At what biaxial strain in the (0001) plane would the volume per atom of Fe5CuSe6 (R-3) reach 16.471 Å³, within 0.020 Å³? Calculations with PBE in GPAW were used to find out. Only a fixed set of settings was available for the simulations: 0, +0.5, +1 and +1.5 %.

Starting at 0 %, the calculation returned 16.090 Å³. The value so far was too low. Since stretching a crystal usually gives it more volume, the next run used +0.5 %, which gave 16.216 Å³. According to a linear estimate from the last two points, the target lay at about +1.51 %. The run at +1.5 %, the nearest setting, gave 16.460 Å³. That was close enough to 16.471 Å³, and the search ended after three runs.